Aim: to find which of 11 crystals of three elements has a minimum direct gap of 3.465 eV, within 0.100 eV. The minimum direct gap is calculated with AM05 in Quantum ESPRESSO, one candidate at a time. Before these calculations, all structures were relaxed with PBEsol.

Below is the known mean atomic mass of every candidate.

\begin{tabular}{lrr}
\hline
candidate & structure & mean atomic mass (u) \\
\hline
LiCu7O4 & C2/m & 43.0 \\
GaIn2N3 & Immm & 56.9 \\
Cd4HgTe5 & R3m & 128.8 \\
HfGeO4 & Pmn2\_1 & 52.5 \\
GaPO4 & I-4 & 27.4 \\
Ta3VO10 & Pm & 53.8 \\
Si3Ge3N8 & Pm & 29.6 \\
In4AsP3 & Cm & 78.4 \\
BaPbO3 & Imma & 78.5 \\
LiAg7O4 & C2/m & 68.8 \\
LaAlO3 & cubic perovskite & 42.8 \\
\hline
\end{tabular}

Earlier results for crystals of three elements show that those with a higher mean atomic mass mostly have a smaller minimum direct gap. This guides the choice of candidates.

The first candidate is Ta3VO10, and its minimum direct gap comes out at 1.644 eV.

The result falls short of the target. The next candidate therefore has a lower mean atomic mass: GaPO4 (27.4 u), which gives 5.140 eV.

Linear estimate from the last two results: a mean atomic mass of about 40.0 u. The closest candidate left is LaAlO3, at 42.8 u, which gives 3.531 eV.

That identifies the crystal in question, and the search stops here.